Which of 10 crystals that contain iron has a density of 6.667 g/cm³, within 0.100 g/cm³? We calculate the density for one candidate at a time with PBEsol in GPAW.

The candidates and their known mean atomic mass are as follows.

| candidate | structure | mean atomic mass (u) |
|---|---|---|
| Ba2TaFeO6 | P4/mmm | 60.7 |
| FePdSi4 | R-3m | 45.8 |
| TiFe2Co2Ni7 | P-4m2 | 57.4 |
| FeSiGe | Ima2 | 52.2 |
| Fe2PBr | R-3m | 55.6 |
| MnFe2PdPt2 | P4/mmm | 110.5 |
| FeNi | P4/nmm | 57.3 |
| Ba3Fe2SO5 | P4/mmm | 57.8 |
| Fe6CoGe | P4/mmm | 58.3 |
| CaScFe4 | F-43m | 51.4 |

For crystals that contain iron, earlier results show that a higher mean atomic mass mostly goes with a higher density. This guides the choice. The first calculation, for Fe6CoGe, gives a density of 8.578 g/cm³. Since the value is too high, the next candidate has a lower mean atomic mass. That is FePdSi4, with 45.8 u. Its result is 5.366 g/cm³. With a straight line through the last two results, we expect the target near a mean atomic mass of 50.9 u. We take CaScFe4 (51.4 u) and get 5.995 g/cm³. The last two results, joined by a straight line, point to a mean atomic mass of about 57.4 u. Nearest among the remaining crystals is TiFe2Co2Ni7, with 57.4 u. Its result is 8.762 g/cm³. A straight line through the last two results puts the target at a mean atomic mass of about 52.9 u. The closest remaining candidate is FeSiGe, at 52.2 u. It gives 6.682 g/cm³. This crystal fits. No further candidate is needed.